Candidates are taken from 13 crystals of four elements and calculated one by one with the unnamed plane-wave code at the r2SCAN level, until one has a volume per atom within 0.7 Å³ of 15.3 Å³.

The following table lists the known mean atomic mass of each candidate.

```
candidate	mean atomic mass (u)
InAgAu2Sn2 (Immm)	142.3
Mg2ZnCdS4 (P3m1)	44.3
LiAl2AgTe4 (I-4)	84.9
Si2Ge3SnN8 (Pm)	36.1
HfNb2VN4 (P-6m2)	58.9
Hf4TeSe2S5 (Cm)	96.7
LaNi2SiSn (I4mm)	80.6
AlTlAsP (R3m)	84.3
ScAlGa2O6 (R3)	30.7
ScTaPb2O6 (Pmm2)	73.6
Ga3In3Sb2As4 (Cm)	91.4
Co6PtRh4Ir (P1)	96.0
ZnCo6GeC2 (P4/mmm)	51.6
```

In earlier results for crystals of four elements, mean atomic mass and volume per atom mostly rise together: a higher mean atomic mass means a larger volume per atom. This informs which candidate is tried.

1. Candidate 1: ScAlGa2O6, result 9.8 Å³.
2. This is too low, so a crystal with a higher mean atomic mass is next: ZnCo6GeC2, with 51.6 u. It gives 10.1 Å³.
3. Too low. Next candidate with a higher mean atomic mass: ScTaPb2O6 (73.6 u), result 13.8 Å³.
4. A straight line through the last two results puts the target at a mean atomic mass of about 82.5 u. Of the candidates left, AlTlAsP comes nearest, at 84.3 u, and it gives 25.1 Å³.
5. Linear estimate from the last two results: mean atomic mass ≈ 75.0 u. Nearest remaining candidate: LaNi2SiSn (80.6 u), result 18.5 Å³.

No untried candidate has a mean atomic mass in the interval from 73.6 u to 80.6 u, which is where the results so far and the search rule place the wanted crystal. The search therefore ended without finding it. The closest result was 13.8 Å³, obtained for ScTaPb2O6.